There are 13 crystals of three elements to choose from. We want one with a minimum direct gap of 1.017 eV, give or take 0.060 eV. Each candidate is calculated in turn with PBEsol in GPAW. Past calculations have worked out the formation energy for each of these crystals. The table below collects them.

```
candidate	structure	formation energy (eV/atom)
Ba3GeSe4	Pm-3m	-1.445
Zn2SeS	Pmn2_1	-0.737
TiSi3O8	Immm	-2.751
KFeSe2	C2/c	-0.701
Tl3AsS3	R3m	-0.286
NaBF4	Cmcm	-2.965
TaAgO3	R-3c	-1.995
Ca2HN	P-3m1	-0.788
Na2NiO2	Immm	-1.202
Al6SbAs5	Cm	-0.360
CoAsS	P2_13	-0.576
HfSn3O8	Cm	-2.074
AlGa3Sb4	Cm	-0.128
```

Earlier results give a useful hint, at least for crystals of three elements. The formation energies and minimum direct gaps mostly move in opposite directions. So a candidate with a higher formation energy likely has a smaller minimum direct gap.

The first candidate is Ca2HN. Its minimum direct gap comes out at 1.766 eV. To bring the value down, we need a higher formation energy. CoAsS has -0.576 eV/atom and gives 1.144 eV. The result is above the target. We turn to a crystal with a higher formation energy: Al6SbAs5, at -0.360 eV/atom. Its result is 0.984 eV. That matches the target of 1.017 eV. The search ends here, after three runs.